At which pressure does the minimum optical phonon frequency of C5F4 (P2_1/c) reach 31.3 cm⁻¹, within 1.0 cm⁻¹? We answered this with calculations using r2SCAN+D3(BJ) in the unnamed code. The available runs are restricted to 0, 0.5, 1 and 1.5 GPa, and intermediate settings were not computed.

We started at 0 GPa, which gives 23.4 cm⁻¹. With the first run at an extreme setting giving too low a value, there was only one way to go, and 0.5 GPa was run next, giving 30.7 cm⁻¹. With 30.7 cm⁻¹ at 0.5 GPa, the target of 31.3 cm⁻¹ is met, and the search ends after two runs.